Which pressure gives the wanted maximum zone-centre phonon frequency without LO shift for HfTiN2 (P4/mmm)

The maximum zone-centre phonon frequency without LO shift of HfTiN2 (P4/mmm) should come to 582 cm⁻¹, within 1 cm⁻¹. The question is which pressure achieves this. Runs with PBEsol in VASP 6.6.1 are used to find out. Only 0, 2, 4 and 6 GPa can be used. Other settings are not available for runs.

At 0 GPa, the first calculation gives 575 cm⁻¹. The first run used the setting at one end of the range. Its value was too low. Only settings on one side remain. The next run uses 2 GPa. It gives 582 cm⁻¹. The target is met. The search ends here, after two runs.